For Zr2Hf2SeS7 (Cm), which pressure gives a volume per atom of 21.0 Å³, to within 0.1 Å³? Calculations with PET-OMat-S+D3(BJ), run in UPET, will tell us. The runs are restricted to 0, 2, 4 and 8 GPa, and no other settings can be used.

Starting at 0 GPa, we obtain 22.6 Å³.
At this stage the value is too high. We know that pressure lowers the volume per atom, so we move to 2 GPa and obtain 21.7 Å³.
A linear estimate from the last two runs puts the target at about 3.6 GPa. The nearest setting we can use is 4 GPa, giving 21.0 Å³.
This is within the tolerance, so the search stops here.